Tuning the Fermi velocity of Ca (I4/mmm) by strain along [001] under uniaxial stress

At which strain along [001] under uniaxial stress does the Fermi velocity of Ca (I4/mmm) come to 3.113 ×10⁵ m/s, to within 0.001 ×10⁵ m/s? Calculations with PBE in Elk 10.4.9 are used to find out. Settings other than -2, -1, 0, +1 and +2 % cannot be run.

The first run, at 0 %, gives 3.167 ×10⁵ m/s. The result exceeds the target. A second run at +2 %, needed to establish the direction, yields 3.110 ×10⁵ m/s. The target is bracketed by 0 % and +2 %. A run at +1 %, which lies between the two, gives 3.112 ×10⁵ m/s. This meets the target of 3.113 ×10⁵ m/s within the tolerance, and the search stops here.